Aim: to find the strain along [001] under uniaxial stress at which the Fermi velocity of LiZr2Hf (Pmm2) reaches 2.418 ×10⁵ m/s, within 0.005 ×10⁵ m/s. Method: PBEsol calculations in Quantum ESPRESSO. Calculations can be carried out at the following settings only: -1.5, -0.75, 0, +0.75 and +1.5 %.

At 0 % the first result is 2.449 ×10⁵ m/s. Above target, direction unknown. Second run at +0.75 %: 2.474 ×10⁵ m/s.

On a linear estimate the target lies at about -0.93 %. Of the settings available, -0.75 % is nearest. It gives 2.420 ×10⁵ m/s. The value is within the tolerance, which ends the search after three runs.

The runs described above are listed below in the order in which they were carried out.

```
strain (%)  mean Fermi velocity (×10⁵ m/s)
0                                    2.449
0.75                                 2.474
-0.75                                2.420
```